This search runs through 12 crystals of space group P2_1/m that contain oxygen one at a time, calculating the band gap with HSE06@PBE in GPAW, until one gives 0.9 eV within 0.2 eV. The structures used here come from a prior relaxation with PBEsol. The following table gives the mean atomic mass of each candidate, known before the search.

| candidate | mean atomic mass (u) |
|---|---|
| BaTeO3 | 62.6 |
| KClO3 | 24.5 |
| BaHfAl2O6 | 46.6 |
| GeSnO2 | 55.8 |
| BaSeO3 | 52.9 |
| KIO3 | 42.8 |
| BaSO3 | 43.5 |
| Sn2PbO3 | 82.1 |
| BaZrAl2O6 | 37.9 |
| MgGe3O4 | 38.3 |
| GeSnO4 | 42.6 |
| SrSn2O3 | 62.2 |

For crystals of space group P2_1/m that contain oxygen, earlier results link a higher mean atomic mass to a smaller band gap in most cases. Candidates are chosen with this in mind.

1. First, BaTeO3 is calculated. Result: 3.7 eV.
2. The result exceeds the target. Next comes Sn2PbO3, whose mean atomic mass is higher at 82.1 u. Result: 0.7 eV.

With this result inside the tolerance, the crystal is identified and the search is complete after two runs.